To find the biaxial strain in the (0001) plane at which the strain normal to the plane of Bi2Te3 (R-3m) is -1.78 %, within 0.20 %, I ran a series of calculations with r2SCAN+D3(BJ)-ATM+SOC in the unnamed plane-wave code. Bear in mind that the calculations can be set up at -1.6, -0.8, +0.8 and +1.6 % and at no other settings.

My starting point was +0.8 %, and the result there was -0.95 %. The value so far was too high, and since a crystal that is stretched in a plane usually gets thinner across it, the next setting had to lie on the side that corrects this. I chose +1.6 %, which gave -1.90 %. Since this lies within the tolerance, the search was complete after two runs.